## Volume per atom of CaPt5 (P6/mmm) as a function of biaxial strain in the (11-20) plane

At which biaxial strain in the (11-20) plane does the volume per atom of CaPt5 (P6/mmm) reach 18.384 Å³, within 0.030 Å³? Calculations with PET-OMat-S in UPET answer this. The settings available for runs are -2, -1, 0, +1 and +2 %, and no others.

At 0 %, the first run yields 18.564 Å³. The current value is too high. The next setting follows from physics, because stretching a crystal usually gives it more volume. We choose -2 %. It yields 18.250 Å³.

The last two runs, joined by a straight line, hit the target near -1.1 %. The closest available setting is -1 %, which gives 18.396 Å³. This falls within the tolerance of the target value, 18.384 Å³. The search ends after three runs.